Finding the right longitudinal speed of sound among crystals that contain calcium

Looking for a longitudinal speed of sound of 3.578 km/s within 0.100 km/s among 10 crystals that contain calcium, calculating one candidate at a time with SevenNet-0+D3(BJ) in SevenNet 0.13.0. Known mean atomic mass values for the candidates:

```
candidate      structure  mean atomic mass (u)
SrCaHf2O6         P4/mmm                    58
Ca2HfSnO6           C2/m                    47
SrCaZr2O6           Cmmm                    41
CaWS4             I4_1/a                    59
SrCa2Ga3Ge3H3         R3                    50
Sr2CaGa3Ge3H3         R3                    54
CaHfTiPbO6            Pm                    57
Ca4SbAsO            I4mm                    53
BaSrCa2F8           P2/m                    38
Sr3Ca2O5            C2/m                    42
```

The choice is guided by earlier results for crystals that contain calcium, where a higher mean atomic mass mostly came with a lower longitudinal speed of sound. First candidate: SrCa2Ga3Ge3H3, with a longitudinal speed of sound of 3.967 km/s. Since the value exceeds the target, the next candidate is Ca4SbAsO, whose mean atomic mass is higher at 53 u. Its result is 4.697 km/s. The result for Ca4SbAsO goes against the guide, so there is more at play than mean atomic mass. We keep going. Since the value exceeds the target, the next candidate is CaWS4, whose mean atomic mass is higher at 59 u. Its result is 3.563 km/s. This one fits 3.578 km/s within the tolerance, so the search ends here after three runs.